My goal was to find, among 11 crystals of three elements, one whose band gap comes to 0.967 eV within 0.100 eV. I ran LDA calculations in CP2K for one candidate at a time. Before these calculations I had relaxed the crystal structures with PBE.

I already had the mean atomic mass for all of them:

| candidate | mean atomic mass (u) |
|---|---|
| Ni2SiO4 (spinel) | 29.92 |
| FeCo2Ge (Heusler) | 61.59 |
| MgGeO3 (C2/m) | 28.99 |
| La4S3N2 (Pnnm) | 75.54 |
| GaAlP2 (P3m1) | 39.66 |
| Ga2SbP (R3m) | 73.05 |
| Sc2Ni2Sn (P4/mbm) | 65.20 |
| Mg4ZnO5 (R-3m) | 24.26 |
| YGa2N3 (P-3m1) | 45.06 |
| GaAl3N4 (P3m1) | 25.84 |
| LaYO3 (Pnma) | 55.16 |

The choice was guided by earlier results on crystals of three elements: those with a higher mean atomic mass mostly have a smaller band gap.

I began with Ga2SbP and found a band gap of 0.000 eV. That was too low. I tried FeCo2Ge next, with a mean atomic mass of 61.59 u, which is lower, and found 0.000 eV. Too low. Next I took YGa2N3, whose mean atomic mass is lower (45.06 u), and got 0.927 eV. So this one fits, and I did not need to look further.